Among 13 crystals that contain phosphorus, the question is which has a bulk modulus of 134 GPa, within 7 GPa. To answer it, candidates are calculated in turn with LDA in GPAW 26.7.0.

For each candidate, the volume per atom is already known from previous calculations:

```
candidate          volume per atom (Å³)
B2PN (R3m)                        8.521
GaAlP2 (P3m1)                    20.084
In2AsP (P3m1)                    25.913
TaP (I4_1md)                     15.187
GaTlAsP (R3m)                    24.220
GaInP2 (P-4m2)                   22.238
AlP (wurtzite)                   20.086
BP (zinc blende)                 11.337
Al3AsP2 (P3m1)                   20.831
In3AsP2 (P3m1)                   25.423
Y4PS3 (Pm-3m)                    20.193
Ba3SrLi4P4 (C2/m)                23.367
In3As2P (Imm2)                   26.357
```

Earlier data on crystals that contain phosphorus show a tendency that helps here. Those with a larger volume per atom mostly have a lower bulk modulus, and the next candidate is chosen accordingly. We begin with GaInP2. Its bulk modulus comes out as 81 GPa. The value is too low. A smaller volume per atom should help, so TaP (15.187 Å³) is next. Its result is 228 GPa. A linear estimate through the last two results gives a volume per atom of about 19.696 Å³. Next is GaAlP2, with 20.084 Å³, the closest among the remaining candidates. The result is 91 GPa. The search stops here without a result. Applied to the results so far, the rule used in this search narrows the volume per atom of the wanted crystal to the interval from 15.187 Å³ to 20.084 Å³. No untried candidate lies in that interval. The closest computed value is 91 GPa, which is that of GaAlP2.